# Adjusting the lattice parameter c of YGaInN3 (C2/m) by pressure

At which pressure does YGaInN3 (C2/m) have a lattice parameter c of 6.40 Å, within 0.01 Å? Calculations with MACE-MPA-0 in MACE 0.3.16 provide the answer. The calculations can only be run at the following settings: 0, 3, 6 and 12 GPa.

A first calculation at 0 GPa yields 6.53 Å.

Our current result is too high. We know from physics that pressure usually shortens the lattice parameters. This points to 6 GPa as the next setting, and the calculation gives 6.46 Å.

From a straight line through the two latest points, the target should lie near 11.1 GPa. The closest setting available, 12 GPa, yields 6.40 Å.

The value of 6.40 Å at 12 GPa lies within the tolerance, so the search is complete after three runs.

Each run mentioned above appears in the table that follows, in the sequence in which it was carried out.

```
pressure (GPa)  c (Å)
0                6.53
6                6.46
12               6.40
```